Which strain along [100] under uniaxial stress puts the mean nearest-neighbour distance of Zr2TiSiO8 (Cmmm) at 1.882 Å, allowing 0.001 Å either way? Runs with rigid-ion Morse in LAMMPS 22 Jul 2025 provide the answer. Runs were possible at a fixed set of values, namely -3, -2, -1 and 0 %.

The first run, at 0 %, gives 1.896 Å. A known effect guides the next step: stretching a crystal usually moves its atoms apart. The value so far is too high. So the search moves to −2 %. That run gives 1.882 Å. This meets the target closely enough, and the search ends.